Target: a volume per atom of 15.641 Å³ for PdPt3Si3Ge (Pm), within 0.040 Å³. I vary the biaxial strain in the (100) plane and calculate with PBEsol, using VASP 6.6.1. I can only run the calculation at 0, +1.5, +3 and +4.5 %.

First run, at 0 %: 15.125 Å³. I need to correct a value that is too low. Given that stretching a crystal usually gives it more volume, the setting to try is +1.5 %. It yields 15.361 Å³. A straight line through the last two runs reaches the target at about +3.3 %. The nearest setting available is +3 %, which gives 15.627 Å³. That meets the target of 15.641 Å³, and I end the search.